The task: among 16 crystals that contain zirconium, find one whose transverse speed of sound is 4.509 km/s, within 0.100 km/s. We run PET-OMat-S in UPET for one crystal at a time.

The table below lists the volume per atom for every candidate, taken from earlier calculations.

```
candidate,structure,volume per atom (Å³)
ZrTi2NbN4,P4/mmm,10.7
ZrTaCo4Si4,Cmmm,13.1
Sc2ZrNbAg4,Pmm2,19.5
Zr2Hf2TiN5,R-3m,11.5
ZrTiSiN,R3m,14.2
ZrSi5N8,I-4,10.7
ZrTiSi,P-62m,17.7
ZrCu2Si2,I4/mmm,14.5
Zr3CN2,P6_3/mmc,12.5
Zr2SiGeS2,P-4m2,17.5
Zr2Ti3N5,Immm,10.7
Zr3Hf2TiN4,Cm,13.9
ZrAl2,cubic Laves,17.8
ZrNiSi2,Pmn2_1,14.5
ZrPt2SnS8,C2/m,22.3
ZrMnNi2,Amm2,14.7
```

Earlier results give us a rule of thumb for crystals that contain zirconium. When the volume per atom is larger, the transverse speed of sound is mostly lower. This guides which candidate we try. First candidate: ZrTiSi. Its transverse speed of sound is 3.666 km/s. This is too low, so we go to a crystal with a smaller volume per atom. That is ZrMnNi2, with 14.7 Å³. Its result is 2.249 km/s. The result for ZrMnNi2 moved away from the target. That goes against the rule of thumb. So the volume per atom is not all that counts. The search goes on. We are below the target. So we look for a smaller volume per atom. ZrSi5N8, at 10.7 Å³, gives 4.545 km/s. That is close enough to 4.509 km/s. This crystal is the one we wanted.